The share of Sb replaced by As is sought at which ScSbTeSe2 (R3m) has a band gap of 0.426 eV (tolerance 0.010 eV). Runs are done with PBE+D3(BJ) in VASP. The search is confined to 0, 25, 50, 75 and 100 %, since runs are possible at these settings only.

Starting at 75 %, the result is 0.318 eV. The result lies below the target. A second run at 50 % is made to find the direction and yields 0.364 eV.

The last two runs, joined by a straight line, point to roughly 16 %. Run at 25 %: 0.419 eV. That meets the target of 0.426 eV within the set tolerance, so no further runs are needed.